A search of crystals of four elements for a given formation energy

The task is to find, among 9 crystals of four elements, one with a formation energy of -0.75 eV/atom ± 0.08 eV/atom. Candidates are calculated one after another with LDA in VASP.

The table below summarises the mean nearest-neighbour distance for each candidate, taken from earlier calculations.

| candidate | structure | mean nearest-neighbour distance (Å) |
|---|---|---|
| HfZnCu2Se4 | I-4 | 2.40 |
| AlInCu2Se4 | I-4 | 2.40 |
| NaAg2AsS4 | I-42m | 2.33 |
| Y2AlInO6 | R3 | 2.00 |
| HfTiVN3 | P3m1 | 2.10 |
| Ta2Nb4C3N3 | P3m1 | 2.19 |
| Ti4ZnSnN2 | P-6m2 | 2.25 |
| Cs2Cd3SN2 | P6/mmm | 2.54 |
| MgV4CdO8 | F-43m | 1.95 |

The choice of candidates is guided by a trend seen in earlier results for crystals of four elements: where the mean nearest-neighbour distance is larger, the formation energy is mostly higher as well. HfTiVN3 is calculated first, and its formation energy is -1.90 eV/atom. The value is too low, so the search turns to a larger mean nearest-neighbour distance: NaAg2AsS4, at 2.33 Å, gives -0.37 eV/atom. Assuming a linear relation through the last two results, the target corresponds to a mean nearest-neighbour distance of about 2.27 Å. The remaining candidate closest to this is Ti4ZnSnN2, with a mean nearest-neighbour distance of 2.25 Å, and it yields -1.32 eV/atom. The search ends here without a match. From the results so far and the rule that guided the search, the wanted crystal should have a mean nearest-neighbour distance between 2.25 Å and 2.33 Å, but none of the untried candidates falls in that range. The closest result was that of NaAg2AsS4, with -0.37 eV/atom.